**Screening crystals of space group I-4 for a target band gap**

Using HSE06 in VASP 6.6.1, we calculate the band gap of one candidate after another from 8 crystals of space group I-4 until one comes within 0.1 eV of 4.5 eV. The calculations use structures that had previously been relaxed with LDA.

For each candidate we already know the mean atomic mass, as listed below.

| candidate | mean atomic mass (u) |
|---|---|
| BaCaHfTiO6 | 50 |
| Hf5GeN8 | 77 |
| Sc2CdS4 | 47 |
| AgAuHgSiTe4 | 130 |
| Si5GeN8 | 23 |
| TiSi5N8 | 21 |
| SrHfTiPbO6 | 62 |
| SrTiSnPbO6 | 56 |

The choice is guided by earlier results for crystals of space group I-4, in which those with a higher mean atomic mass mostly have a smaller band gap.

We start with SrTiSnPbO6. Its band gap is 4.2 eV. As the result lies below the target, the next choice is BaCaHfTiO6, with a lower mean atomic mass of 50 u. It gives 4.4 eV. Since this agrees with 4.5 eV, the crystal sought has been found, after two runs.